We look for the share of Sc replaced by In at which ScN (rock salt) has a density of 4.290 g/cm³. A difference of 0.200 g/cm³ is allowed. The runs use PET-OMat-S in UPET 0.3.1. The choice is limited to 0, 25, 50, 75 and 100 %. A run at a setting in between is not possible.

Our first calculation is at 75 %. It yields 7.277 g/cm³. This is too high. One run does not show which way to go, so we try 25 %. It gives 5.315 g/cm³. Still not there. We continue in the same direction to 0 %, which gives 4.246 g/cm³. It is within the tolerance. So three runs were enough to reach the target.